## LaCuSeO (P4/nmm): maximum zone-centre phonon frequency without LO shift against biaxial strain in the (001) plane

Runs in VASP 6.6.1 with PBE are used to find the biaxial strain in the (001) plane at which the maximum zone-centre phonon frequency without LO shift of LaCuSeO (P4/nmm) comes to 423.2 cm⁻¹, to within 2.0 cm⁻¹. The choice is restricted to -2, -1, 0, +1 and +2 %.

At −1 %, the first calculation gives 432.8 cm⁻¹. Too high. The direction is not yet known, so a second run is made at +1 %. It gives 414.2 cm⁻¹. A straight line through the last two runs reaches the target at about 0.0 %. The nearest available setting, 0 %, gives 422.6 cm⁻¹. This is close enough, and the search ends.

Summary of every run, earliest first.

\begin{tabular}{lr}
\hline
strain (\%) & max. phonon at Γ, no LO shift (cm⁻¹) \\
\hline
-1 & 432.8 \\
1 & 414.2 \\
0 & 422.6 \\
\hline
\end{tabular}